Among 14 crystals that contain niobium, one with a Young's modulus of 362 GPa, within 9 GPa, is sought. Candidates are calculated one at a time with PET-OMAD-S in UPET.

The following values of formation energy for the candidates come from earlier calculations.

| candidate | structure | formation energy (eV/atom) |
|---|---|---|
| Nb3Ag | P2/m | 0.162 |
| Ta2Nb4C3 | P-3m1 | -0.581 |
| Zr3NbC4 | Pm-3m | -0.886 |
| ScNbCS | R3m | -1.173 |
| NbGa3 | I4/mmm | -0.359 |
| NbVC2 | P4/mmm | -0.498 |
| Ta2Nb3WC6 | C2/m | -0.516 |
| TaNbC2 | Ama2 | -0.256 |
| Nb6GaSb | P-4m2 | -0.265 |
| TiNb2CN2 | Pm | -1.003 |
| NbWMo2Si8 | I-4m2 | -0.549 |
| ZrNb2MoN4 | P-3m1 | -1.101 |
| Zr2HfNbN4 | P-6m2 | -1.782 |
| Nb2SiN | P4/mmm | -0.308 |

Among crystals that contain niobium, a higher formation energy mostly goes with a lower Young's modulus, according to earlier results. The choice of candidate follows this.

The first candidate is TiNb2CN2, and its Young's modulus comes out as 331 GPa. Since the value is too low, ScNbCS follows, with its lower formation energy of -1.173 eV/atom. The result is 240 GPa. ScNbCS goes the wrong way, which shows that formation energy is not all that matters. The search continues from here. Since the value is too low, Zr2HfNbN4 follows, with its lower formation energy of -1.782 eV/atom. The result is 357 GPa. Its result matches the target of 362 GPa within the tolerance, and the search stops after three runs.